# Finding the pressure that gives OsO2 (rutile) a chosen volume per atom

This example asks at which pressure the volume per atom of OsO2 (rutile) equals 10.19 Å³, to within 0.03 Å³. We answer it by calculations in UPET with PET-OMAD-S. Calculations are available only at the following settings: 0, 5, 10 and 15 GPa.

At 0 GPa, the first calculation gives 10.51 Å³. The value so far is too high. Since pressure lowers the volume per atom, the next setting should lie on the side this indicates, so we try 10 GPa. It gives 10.17 Å³.

That is close enough to 10.19 Å³, and the search stops after two runs. An interpolation between the runs places a value of exactly 10.19 Å³ at roughly 9.41 GPa.